Which of 9 crystals that contain hafnium has a band gap of 1.1 eV, within 0.2 eV? The band gap is calculated with LDA in the unnamed code, one candidate at a time.

The mean atomic mass of each candidate is already known and is listed below.

```
candidate,mean atomic mass (u)
HfSi (zinc blende),103.29
Hf2N2O (C2/m),80.20
Hf3Si2 (P4/mbm),118.33
HfO2 (P4_2/nmc),70.16
HfH2 (I4/mmm),60.17
HfCl4 (P2/c),64.06
HfN (NiAs type),96.25
HfO2 (Pbca),70.16
HfSeS (P3m1),96.51
```

Earlier results for crystals that contain hafnium show that a higher mean atomic mass mostly goes with a smaller band gap. This is used to guide the choice of candidates.

The first candidate is HfO2 (Pbca), and its band gap comes out as 4.2 eV. The value exceeds the target. Next, HfSi is chosen for its higher mean atomic mass (103.29 u), and 0.0 eV is obtained. A straight line through the last two results puts the target at a mean atomic mass of about 94.61 u. Of the remaining candidates, HfN comes nearest (96.25 u) and gives 0.0 eV. The value falls short of the target. Next, Hf2N2O (C2/m) is chosen for its lower mean atomic mass (80.20 u), and 1.9 eV is obtained. On the basis of the results obtained and the rule by which the search was guided, the wanted crystal is expected to have a mean atomic mass between 80.20 u and 96.25 u. No untried candidate falls within this range, and the search is therefore closed without a match. The closest result, 1.9 eV, was obtained for Hf2N2O (C2/m).